### Matching a required minimum optical phonon frequency within crystals with the Heusler structure

There are 9 crystals with the Heusler structure to choose from, and the goal is a minimum optical phonon frequency of 104 cm⁻¹ within 4 cm⁻¹. Candidates are calculated in turn with vdW-DF-C09 in SIESTA.

Earlier calculations already provide the mean nearest-neighbour distance of all candidates:

| candidate | mean nearest-neighbour distance (Å) |
|---|---|
| Cs2HgS | 3.5364 |
| MgInAg2 | 2.8928 |
| V2RuRe | 2.5963 |
| Ta2RuRe | 2.7382 |
| Cs2HgSe | 3.6033 |
| MgAlAg2 | 2.7999 |
| LaMgAg2 | 3.0904 |
| MgCdAg2 | 2.8612 |
| MgScAg2 | 2.8830 |

The choice follows a trend seen in earlier results for crystals with the Heusler structure: those with a larger mean nearest-neighbour distance mostly have a lower minimum optical phonon frequency.

1. The search begins with Cs2HgSe, which gives 54 cm⁻¹.
2. Since the value falls short, a candidate with a smaller mean nearest-neighbour distance comes next. That is LaMgAg2 (3.0904 Å), which gives 75 cm⁻¹.
3. That is too low, so the next pick has a smaller mean nearest-neighbour distance: MgCdAg2, with 2.8612 Å. It gives 105 cm⁻¹.

After three runs, the target is met by MgCdAg2 with 105 cm⁻¹.